## Search over strain along the line at right angles to a shortest lattice vector under uniaxial stress for a target film height of GaTe (single layer)

At which strain along the line at right angles to a shortest lattice vector under uniaxial stress does the film height of GaTe (single layer) reach 4.998 Å, within 0.005 Å? PBE calculations in VASP are used to find out. Only 0, +1.5, +3 and +6 % can be used as settings for the runs.

At 0 %, the first calculation yields 5.019 Å. Since the first run, at the extreme setting, came out too high, the search can only move in one direction. +1.5 % comes next and gives 4.998 Å. This is within the tolerance, so the search ends after two runs.